### Screening of crystals of two elements for a target band gap

Which of 15 crystals of two elements has a band gap of 4.34 eV, within 0.20 eV, is determined by calculating the band gap for one candidate at a time with HSE06 in VASP. Values of formation energy from earlier calculations are available for all candidates. They are given below.

```
candidate             formation energy (eV/atom)
SnS2 (I-42d)                             -0.3632
SrO2 (Cmcm)                              -1.9378
CuAg (CsCl type)                          0.0913
GeO2 (P3_221)                            -1.7446
ZrS (rock salt)                          -1.4891
SiO2 (P6_222)                            -2.9707
ZnS (rock salt)                          -0.6215
ZnP2 (Pna2_1)                            -0.3133
SrO (rock salt)                          -2.7983
TeO2 (P2_12_12_1)                        -1.0091
GeO2 (P4_12_12)                          -1.7410
Al2Cu (antifluorite)                     -0.1662
BaBr2 (fluorite)                         -2.5172
MgP4 (P2_1/c)                            -0.3796
Ta2O5 (Cmmm)                             -2.9643
```

A trend is known from earlier results for crystals of two elements: a higher formation energy mostly goes with a smaller band gap. It is applied here to guide the choice.

1. The search starts with SrO, which gives 4.77 eV.
2. As the last value lies above the target, BaBr2, with a higher formation energy of -2.5172 eV/atom, follows. It yields 5.73 eV.
3. The result for BaBr2 moved away from the target, against the rule of thumb, so the formation energy is not all that counts. The search is continued. A higher formation energy is sought because the last value is too high. The candidate SrO2 (-1.9378 eV/atom) is taken and gives 4.45 eV.

This result is close enough to 4.34 eV, and the crystal is taken as the one sought. In total, three runs were made.